The aim is a mean nearest-neighbour distance of 2.425 Å (tolerance 0.001 Å) for Ge (diamond), to be reached by varying the shear strain between [001] and [110]. Calculations use LDA in GPAW 26.7.0. Only the settings 0, +1.5, +3 and +4.5 % are admissible for the calculations.

We start at 0 % and obtain 2.439 Å. The opening run at the edge of the range produced a value that is too high. With one side excluded, the search continues at +1.5 %, which yields 2.431 Å.

A straight line through the last two runs reaches the target at about +2.6 %. The nearest available setting, +3 %, gives 2.425 Å. With 2.425 Å at +3 %, the target is reached. In total, three runs were needed.